The aim is to find, among 10 crystals of four elements, a crystal whose band gap is 3.90 eV, to within 0.20 eV. Candidates are calculated one after the other using PBEsol in GPAW. The crystal structures were relaxed with r2SCAN before these calculations.

The mean atomic mass of each candidate is already known and listed below.

| candidate | structure | mean atomic mass (u) |
|---|---|---|
| CuIrWMo | Pmm2 | 133.89 |
| Zr2HfNbSi4 | Pm | 70.77 |
| MgSnB2O6 | R-3 | 26.06 |
| Al2Ga4Sb3As3 | P3m1 | 76.91 |
| SrSnB2O6 | R-3 | 32.39 |
| Zr2SnPb3O9 | Cm | 71.12 |
| TiWSiC | R3m | 67.95 |
| ScPb2SbO6 | Fm-3m | 67.71 |
| ZrSn2PbO6 | Fm-3m | 63.18 |
| ScTi2AgO6 | I-42m | 34.46 |

In earlier results for crystals of four elements, the ones with a higher mean atomic mass mostly had a smaller band gap. This serves as a guide for the search.

The search starts with CuIrWMo, which gives 0.00 eV.

The value falls short, so the search turns to ZrSn2PbO6, whose mean atomic mass is lower at 63.18 u. Its result is 1.69 eV.

Too low. Moving to a lower mean atomic mass, the next choice is MgSnB2O6 (26.06 u), which yields 3.79 eV.

That matches 3.90 eV within the tolerance, so this crystal is the one sought, found after three runs.